The aim was to find the biaxial strain in the (0001) plane that brings the volume per atom of ZrHf2Nb3N6 (P3m1) to 10.70 Å³, within 0.02 Å³. The calculations used LDA in VASP. The accessible settings are restricted to -1, 0, +1 and +2 %.

We started at 0 % and obtained 10.80 Å³. So far the result is too high. It is known that stretching a crystal usually gives it more volume. The search therefore moves to -1 %. There the value is 10.71 Å³. This meets the tolerance. In total, the search required two runs.